# A search for a given defect formation energy among boron interstitials

We search 9 boron interstitials for a defect formation energy of 3.8 eV, within 0.1 eV, using PBE calculations in the unnamed code, one candidate after another.

Earlier calculations give the maximum shift of a host atom of each candidate, listed in the table below.

```
candidate    crystal structure                                                                   defect  max. shift of a host atom (Å)
Mo3B2                   P4/mbm                                         B interstitial, cell of 31 atoms                           0.38
Co2Ni2Si7Ge               Fmm2                                         B interstitial, cell of 25 atoms                           0.49
BN                 zinc blende                                         B interstitial, cell of 33 atoms                           0.69
Ta4Co2N                  Fd-3m                                         B interstitial, cell of 29 atoms                           0.10
Hf2TiCN2                  Imm2                                         B interstitial, cell of 31 atoms                           0.57
Sb                        R-3m                                         B interstitial, cell of 33 atoms                           0.71
Na2Au2GePb                  Cm                                         B interstitial, cell of 25 atoms                           0.40
Ti3MoN2                   Imm2  B interstitial, −3% biaxial strain in the (001) plane, cell of 31 atoms                           0.10
Cu2H                      R-3m                                         B interstitial, cell of 37 atoms                           0.22
```

Earlier results for boron interstitials show that those with a larger maximum shift of a host atom mostly have a higher defect formation energy, and this guides the choice.

We start with the B interstitial in Na2Au2GePb. Its defect formation energy comes out as 2.0 eV.

The result is too low, so the search moves to a larger maximum shift of a host atom. For the B interstitial in Co2Ni2Si7Ge, with 0.49 Å, the value is 3.2 eV.

Next, a linear estimate from the last two results gives a maximum shift of a host atom of about 0.53 Å, so the B interstitial in Hf2TiCN2 (0.57 Å) is calculated. It gives 3.8 eV.

That is within the tolerance, so this crystal is the answer, found after three runs.